### Selection by volume per atom within crystals of space group R-3m

Which of 12 crystals of space group R-3m has a volume per atom of 13.5 Å³, to within 0.7 Å³? To answer this, candidates are calculated one after another with PBE, using the unnamed plane-wave code. Each candidate's mean atomic mass, known beforehand, is given in the following table.

```
candidate  mean atomic mass (u)
YSi6                       36.8
Mg2O                       21.5
TaAl3O                     55.6
CdTeSe3                    95.4
AlAs2                      58.9
Be2S5                      25.5
Sb2Te4O                   110.0
B2O                        12.5
AlGa3N2                    44.0
CrPdN2                     46.6
ScGa5S                     60.8
Sb3P2                      85.4
```

For crystals of space group R-3m, a higher mean atomic mass has mostly been accompanied by a larger volume per atom in earlier results. This relation is used to direct the search.

The first candidate is TaAl3O, whose volume per atom comes out as 20.5 Å³.

As the value is too high, the search moved to a lower mean atomic mass, taking Be2S5 (25.5 u). The outcome was 16.3 Å³.

Since the value exceeds the target, the next candidate was chosen with a lower mean atomic mass. This is B2O, at 12.5 u, and the result was 6.7 Å³.

The last two results, taken on a straight line, point to a mean atomic mass of approximately 21.7 u. This is best matched among the remaining crystals by Mg2O, with 21.5 u. The result was 13.7 Å³.

As this agrees with the target of 13.5 Å³, the crystal in question is the one sought, found after four runs.